## Identifying, among crystals that contain tellurium, a crystal of given volume per atom

The task is to find which of 10 crystals that contain tellurium has a volume per atom of 34.711 Å³, within 0.300 Å³. The volume per atom is calculated for one candidate at a time with LDA in CP2K 2026.2.

The table below gives the known mean atomic mass of every candidate.

| candidate | mean atomic mass (u) |
|---|---|
| Hg4PbTe4Se (R3m) | 159.89 |
| ZnGa2Te4 (I-4) | 102.18 |
| ZrTe (NiAs type) | 109.41 |
| Pb5Te2Se2S (Imm2) | 148.12 |
| ZnTeCl (Pmma) | 76.14 |
| Ga4Te3Se3 (Cm) | 89.86 |
| Zn3Cd2Te5 (R3m) | 105.90 |
| Mg4Te2SeS (Pm) | 57.93 |
| Fe4Te3S (Amm2) | 79.78 |
| GaInTeSe (P3m1) | 97.78 |

For crystals that contain tellurium, earlier results indicate that the volume per atom is mostly larger where the mean atomic mass is higher. This trend is used to select the next candidate.

The search begins with Pb5Te2Se2S, which gives 28.560 Å³. With the value too low, the next choice is Hg4PbTe4Se, whose mean atomic mass of 159.89 u is higher. The calculation gives 34.510 Å³. With this result the target of 34.711 Å³ is met within the tolerance, and the search among the crystals ends here.